**Crystals of space group P4/mmm screened for a target Debye temperature**

We look for a crystal with a Debye temperature of 185.6 K, within 10.0 K, among 13 crystals of space group P4/mmm. Candidates are calculated one at a time with PBE, using Quantum ESPRESSO. The table below lists the mean atomic mass of each candidate, which is already known.

```
candidate,mean atomic mass (u)
ZrHfN2,74
LuYN2,73
CuGePF,47
HfTiCN,63
CuSnPF,58
CuPbPF,80
LiAgO,44
MnAl,41
SnPbTe2,145
ScH2F,16
LaSn2Pb,146
Pb2SeS,131
BaSrF4,50
```

Earlier results for crystals of space group P4/mmm show that those with a higher mean atomic mass mostly have a lower Debye temperature. This guides the choice of candidates.

First, ZrHfN2 is calculated, giving 555.8 K. That is too high. A candidate with a higher mean atomic mass is needed, so LaSn2Pb (146 u) comes next and gives 184.2 K. This crystal meets the requirement, and the search ends here.